Search among crystals that contain aluminium for a target maximum zone-centre phonon frequency without LO shift

This page records a search among 13 crystals that contain aluminium for a maximum zone-centre phonon frequency without LO shift of 320 cm⁻¹, within 10 cm⁻¹. Each candidate is calculated in turn with PET-OMat-S+D3(BJ) in UPET.

From earlier calculations, the following values of bulk modulus are available for the candidates:

<table>
<tr><th>candidate</th><th>bulk modulus (GPa)</th></tr>
<tr><td>AlAgHg2Te4 (I-42m)</td><td>43</td></tr>
<tr><td>AlN (wurtzite)</td><td>196</td></tr>
<tr><td>Al3Ga5Te8 (P3m1)</td><td>20</td></tr>
<tr><td>GaAlAs2 (R3m)</td><td>70</td></tr>
<tr><td>AlGaInSb3 (Cm)</td><td>47</td></tr>
<tr><td>Al2Ga5InSb8 (Cm)</td><td>50</td></tr>
<tr><td>Al2Ga5InAs8 (Cm)</td><td>65</td></tr>
<tr><td>ScAlIn2N4 (R3m)</td><td>194</td></tr>
<tr><td>Al2TeSe (Cm)</td><td>26</td></tr>
<tr><td>Al2AsP (Pmn2_1)</td><td>81</td></tr>
<tr><td>Al2AsP (Pm)</td><td>81</td></tr>
<tr><td>Al3SbAsP (Cm)</td><td>70</td></tr>
<tr><td>Al2Ga5InP8 (Cm)</td><td>80</td></tr>
</table>

Previous calculations on crystals that contain aluminium mostly show a higher maximum zone-centre phonon frequency without LO shift for those with a higher bulk modulus. The search was guided accordingly.

First, ScAlIn2N4 is tried, giving 648 cm⁻¹. Since the value is too high, a lower bulk modulus is looked for. AlGaInSb3 (47 GPa) is chosen and gives 321 cm⁻¹. With this, the sought crystal is found, and no further candidates were calculated.